**A target mean nearest-neighbour distance for SnSb2Te4 (single layer) and the biaxial strain in its plane that yields it**

At which biaxial strain in its plane does the mean nearest-neighbour distance of SnSb2Te4 (single layer) reach 3.02 Å, within 0.01 Å? We answer this with calculations using PBEsol in VASP. Only a fixed set of settings is available. These are -1.5, 0, +1.5 and +3 %.

The first run is at +3 %. It gives 3.07 Å. Our value is too high. It is known that stretching a crystal usually moves its atoms apart. This points to 0 % as the next setting. With 0 %, the value is 3.04 Å. By a straight line through the last two points, the target lies at about −2.0 %. We run at −1.5 %, the nearest setting. This gives 3.02 Å. The tolerance is met. The search took three runs in total.

Every run from this section appears in the following table. The rows follow the order of the runs.

\begin{tabular}{lr}
\hline
strain (\%) & mean nearest-neighbour distance (Å) \\
\hline
3 & 3.07 \\
0 & 3.04 \\
-1.5 & 3.02 \\
\hline
\end{tabular}